## A target change in volume per atom among point defects in crystals that contain selenium

Among 13 point defects in crystals that contain selenium, I look for one with a change in volume per atom of 1.578 %, allowing 0.100 % either way. Each candidate is calculated separately with MACE-MPA-0+D3(BJ) in MACE. I start from the distance to the site's neighbours of each candidate, known from earlier calculations:

```
candidate   crystal structure                      defect  mean distance to neighbours (Å)
Zn5Te4Se                  R3m  Au-doped, cell of 40 atoms                            2.706
Sn4Se5S3                   Cm                      25% Bi                            2.845
WMo3Se2S6                P3m1  Bi-doped, cell of 36 atoms                            2.833
GaTlTeSe                P-6m2  Cd-doped, cell of 32 atoms                            2.758
Ga3InSe2S2               P3m1  Ge-doped, cell of 32 atoms                            2.384
Zn2CdSe3                 P3m1                      25% Al                            2.490
BaHgGeSe4                Ama2  Si-doped, cell of 28 atoms                            2.301
Mo4Se7S                  P3m1                    8.33% Nb                            2.570
WMoTeSe3                 P3m1  In-doped, cell of 24 atoms                            2.803
W3MoTe2Se6               P3m1  Cl-doped, cell of 48 atoms                            2.486
WTeSe                  P6_3mc   I-doped, cell of 24 atoms                            2.784
ZrSnSe2S2                P3m1                      25% Cl                            2.676
WSeS                    P-3m1  As-doped, cell of 24 atoms                            2.558
```

I choose the next candidate using a trend from earlier results: in point defects in crystals that contain selenium, a larger distance to the site's neighbours mostly comes with a larger change in volume per atom.

First I calculate Au-doped Zn5Te4Se, which gives 0.668 %. That is too low, so I turn to a crystal with a larger distance to the site's neighbours: Sn4Se5S3 with 25% Bi, whose distance to the site's neighbours is 2.845 Å. It gives 1.613 %. So this is the crystal the search was after, and I stop here.